This search covers 8 crystals of the CdI2 type. The aim is a Young's modulus of 68.63 GPa, with a tolerance of 0.80 GPa, and the Young's modulus is computed with r2SCAN+D3(BJ) in VASP for one candidate at a time. The table below lists the mean nearest-neighbour distance of each candidate, taken from earlier calculations.

| candidate | mean nearest-neighbour distance (Å) |
|---|---|
| ZrSe2 | 2.689 |
| TiS2 | 2.416 |
| TaS2 | 2.465 |
| SiSe2 | 2.460 |
| ZrS2 | 2.562 |
| HfSe2 | 2.662 |
| PdSe2 | 2.521 |
| ZrTe2 | 2.902 |

We let earlier results guide the search. For crystals of the CdI2 type, those with a larger mean nearest-neighbour distance have mostly shown a lower Young's modulus.

1. The first candidate is PdSe2, and its Young's modulus comes out as 64.26 GPa.
2. The result is below the target, which points to a crystal with a smaller mean nearest-neighbour distance. Next is SiSe2 (2.460 Å), giving 68.69 GPa.

With this value inside the tolerance, the search is complete and this crystal is the answer.